Using rev-vdW-DF2 in CP2K, the mean nearest-neighbour distance of 14 crystals that contain tantalum is calculated one at a time until one comes to 2.24 Å, within 0.03 Å.

Below, each candidate is listed with its mean atomic mass, which was known beforehand.

```
candidate           mean atomic mass (u)
TaMo3 (Cmmm)                      117.20
ScTaSb2Cl2 (P2/m)                  90.05
TaSbF (P3m1)                      107.24
TaMo3Te6S2 (P-6m2)                108.21
TaPb2BiO6 (C2/m)                   90.03
TaSnSe2S2 (Pm)                     86.95
K2TaNbO6 (P4/mmm)                  44.80
Ta2PN2F (Pc)                       73.31
Hf4TaNb2C7 (Cm)                    83.20
TaNb2N3 (P-6m2)                    68.13
TaB2 (P6/mmm)                      67.52
HfTaSnTe6 (P3m1)                  138.19
TaSi2C3 (Imm2)                     45.53
TaSbCl (P3m1)                     112.72
```

The choice was guided by earlier results for crystals that contain tantalum, where those with a higher mean atomic mass mostly had a larger mean nearest-neighbour distance.

I started with TaB2, which gave 2.00 Å.

The result lies below the target. The next candidate was TaSnSe2S2, with a higher mean atomic mass of 86.95 u, and it gave 2.54 Å.

From the two latest results, a straight line suggests a mean atomic mass of roughly 76.16 u. Among the remaining candidates, Ta2PN2F is closest with 73.31 u. Its result was 2.13 Å.

Drawing a straight line through the last two results, the target should lie near a mean atomic mass of 76.97 u. The closest remaining candidate is Hf4TaNb2C7 (83.20 u), which gave 2.26 Å.

Since that is close enough to 2.24 Å, this crystal is the one the search was meant to find, and the search ends after four runs.